The question now is at which share of In replaced by Al the Debye temperature of YSc2In2N5 (C2/m) reaches 708.09 K, to within 9.00 K. I answer it with SevenNet-0 calculations in SevenNet. I can only run the calculation at 25, 50, 75 and 100 %, so I will restrict the search to these settings.

To start, I take 75 % and get 654.74 K.
This falls short of the target. To see which way the value moves, I add a run at 25 % and get 537.44 K.
The linear estimate from the last two runs is about 98 %. The nearest setting I can use is 100 %, and there I obtain 713.96 K.
So the target is met at 100 %, with 713.96 K, after three runs.